Calculations at the WC level in SIESTA 5.4.2 are used here to find, one by one, which of 11 crystals that contain lanthanum has a maximum zone-centre phonon frequency without LO shift of 366.39 cm⁻¹, within 10.00 cm⁻¹. The table gives the known mean atomic mass of every candidate.

```
candidate    structure  mean atomic mass (u)
LaCuO2            R-3m                  58.6
LaIn3       Cu3Au type                 120.8
Li2La      cubic Laves                  50.9
La2O3            P-3m1                  65.2
LaSc3N           Pm-3m                  57.6
LaAu              Cmcm                 167.9
LaRh3B           Pm-3m                  91.7
LaZn3C2         P6/mmm                  59.8
LaInCu2        Heusler                  95.2
LaCo3Si2        P6/mmm                  62.0
RbLaS2            R-3m                  72.1
```

For crystals that contain lanthanum, earlier results indicate that maximum zone-centre phonon frequency without LO shift mostly falls where mean atomic mass is higher. The search uses this to pick candidates.

For the first candidate, LaInCu2, the maximum zone-centre phonon frequency without LO shift comes out at 169.85 cm⁻¹.

Too low. Next is Li2La, whose mean atomic mass of 50.9 u is lower, with a result of 373.20 cm⁻¹.

The target is reached with Li2La, at 373.20 cm⁻¹. In total, two runs were needed.